### Searching crystals that contain silicon for a target effective hole mass

Calculations with r2SCAN+D3(BJ) in VASP 6.6.1 are run on one candidate at a time to find which of 10 crystals that contain silicon has an effective hole mass of 0.403 mₑ, within 0.050 mₑ. Earlier calculations supply the band gap of the candidates, and the table below gathers these values.

```
candidate   structure  band gap (eV)
SiBr4          P2_1/c            4.7
K2Hg3Si2S8         C2            1.8
SiP2             Pbam            1.3
SiSeS            P3m1            1.0
SiGe3C4         P-43m            2.0
Si4SnC5          P3m1            0.9
SiGeS4           Pbcm            2.5
InSiTe3         P-31m            0.7
SiP            Cmc2_1            1.4
Si2Te3S            Cm            0.9
```

Since earlier results for crystals that contain silicon show that those with a larger band gap mostly also have a larger effective hole mass, the band gap served as a guide in choosing the next candidate.

The first candidate is SiP, which gives 0.786 mₑ.

Being above the target, this calls for a smaller band gap. The next candidate is therefore InSiTe3, whose band gap of 0.7 eV leads to 0.398 mₑ.

That result matches the target of 0.403 mₑ, so this crystal is the one that was sought.